The task is to find, among 10 crystals that contain aluminium, a crystal whose volume per atom is 9.52 Å³ within 0.30 Å³. I run LDA in VASP 6.6.1 for one candidate after another. The following table gives the known mean atomic mass of every candidate.

| candidate | structure | mean atomic mass (u) |
|---|---|---|
| TiNbAlC | P-6m2 | 45 |
| Nb3AlPtMo3 | Pmm2 | 99 |
| Mn2CrAlN | P4/mmm | 41 |
| Al4CuMo | I4/mmm | 45 |
| AlNiCu6 | R-3m | 58 |
| AlCoCuIr | P3m1 | 85 |
| LaAlGe | I4_1md | 80 |
| AlNi4Ge3 | Im-3m | 60 |
| Al8CuAg6Pt | Pmmm | 70 |
| LuAl2GaO6 | R3 | 39 |

I choose the candidates using a trend from earlier results: among crystals that contain aluminium, the volume per atom is mostly larger where the mean atomic mass is higher.

The first candidate is Al4CuMo, and its volume per atom comes out as 17.02 Å³. This is too high, so I take a crystal with a lower mean atomic mass next: LuAl2GaO6, whose mean atomic mass is 39 u. It gives 9.69 Å³. That fits 9.52 Å³ within the tolerance, and the search ends after two runs.